**Tuning the volume per atom of Si (P6_3/mmc) by pressure**

Target: volume per atom of Si (P6_3/mmc) at 19.761 Å³ ± 0.080 Å³. Variable: pressure. Method Tersoff, program LAMMPS 22 Jul 2025. Runs are available only at 0, 2, 4 and 8 GPa.

Initial setting 8 GPa, result 18.661 Å³. The result is too low, and pressure lowers the volume per atom. That points to 2 GPa, which was run next and gives 19.617 Å³.

Still short of the target. Further on at 0 GPa gives 20.000 Å³. Neither 0 GPa nor 2 GPa gives a value within tolerance, although the target of 19.761 Å³ lies between the two results and no setting exists between them. 2 GPa is nearer, at 19.617 Å³. Interpolated setting for the target: about 1.2 GPa.